Finding the strain along [100] under uniaxial stress that gives Al2AsP (Cm) the required volume per atom

This search finds the strain along [100] under uniaxial stress that brings the volume per atom of Al2AsP (Cm) to 21.55 Å³, with a tolerance of 0.01 Å³. All runs were done with GFN1-xTB in tblite 0.8.0. Only the settings -0.5, 0, +0.5 and +1 % can be used here, so any value in between has to be judged from these runs.

Run 1 is at 0 % and yields 21.45 Å³. The current value is too low, and stretching a crystal usually gives it more volume. This points to +1 % as the next setting. The run gives 21.56 Å³. This falls inside the tolerance, so no further runs are needed. In total the search took two runs.